Zn5HgSe6 (Pm): biaxial strain in the (001) plane required for a given mean nearest-neighbour distance

Task: find the biaxial strain in the (001) plane at which the mean nearest-neighbour distance of Zn5HgSe6 (Pm) reaches 2.471 Å, within 0.001 Å. Calculations use r2SCAN in VASP. Runs can only be made at the following settings: -1, 0, +1 and +2 %.

Starting at −1 %, the result is 2.458 Å. The result so far is too low, and stretching a crystal usually moves its atoms apart. On that basis the search continues with 0 %, which returns 2.466 Å. A straight line through the last two runs reaches the target at about +0.6 %. The nearest available setting, +1 %, gives 2.471 Å. That meets the target of 2.471 Å within the set tolerance, so no further runs are needed.

Below is the complete list of runs, in the order in which they were performed.

| strain (%) | mean nearest-neighbour distance (Å) |
|---|---|
| −1 | 2.458 |
| 0 | 2.466 |
| 1 | 2.471 |